# Selecting among crystals that contain vanadium by mean nearest-neighbour distance

Among 10 crystals that contain vanadium, one is sought whose mean nearest-neighbour distance is 2.43 Å, within 0.02 Å. Each candidate is calculated in turn, using LDA in the unnamed plane-wave code.

The table lists each candidate with its mean atomic mass, which is already known.

```
candidate  structure  mean atomic mass (u)
La2TiVO6       Fm-3m                 47.26
Nb2VB3        I4/mmm                 44.86
TaVC2         P6_3mc                 63.98
TaVSi4            P2                 57.37
V4FeCuO12        P-1                 28.62
TaVS5           Pmm2                 56.03
VO         rock salt                 33.47
VC         rock salt                 31.48
Ba3VO5        I4/mcm                 60.33
TaVNi4          Pmmn                 77.78
```

Earlier results for crystals that contain vanadium show that those with a higher mean atomic mass mostly have a larger mean nearest-neighbour distance. This guides the choice. TaVC2 is the first candidate. Its mean nearest-neighbour distance is 1.97 Å. This is too low. So the next candidate should have a higher mean atomic mass. It is TaVNi4, with a mean atomic mass of 77.78 u. It gives 2.44 Å. This crystal fits. Two runs were made in all.